We want the strain along [001] under uniaxial stress that brings the mean nearest-neighbour distance of Cd5SeS4 (Imm2) to 2.530 Å, allowing 0.001 Å either way. Calculations with Stillinger-Weber in LAMMPS settle this. We can only run the calculation at -2.4, -1.2, 0, +1.2 and +2.4 %.

The starting point is 0 %, with a result of 2.535 Å. So far the result is too high. We know that stretching a crystal usually moves its atoms apart, and that points the search toward -1.2 %. The run with -1.2 % gave 2.530 Å. That is inside the tolerance for a target of 2.530 Å, so we stop after two runs.